## Mg3Zn2O5 (R-3m): setting the volume per atom with the pressure

At what pressure does the volume per atom of Mg3Zn2O5 (R-3m) come to 9.721 Å³, within 0.020 Å³? Calculations with PBE in the unnamed plane-wave code answer this. The available settings are limited to 0, 2, 4 and 8 GPa.

At 0 GPa, the first calculation yields 9.837 Å³. Our current value is too high, and pressure lowers the volume per atom. The search therefore moves to 4 GPa, which gives 9.600 Å³. Drawing a straight line through the last two results, we expect the target near 2.0 GPa. We take the closest available setting, 2 GPa, and get 9.715 Å³. This is close enough to the target, and no further runs are needed.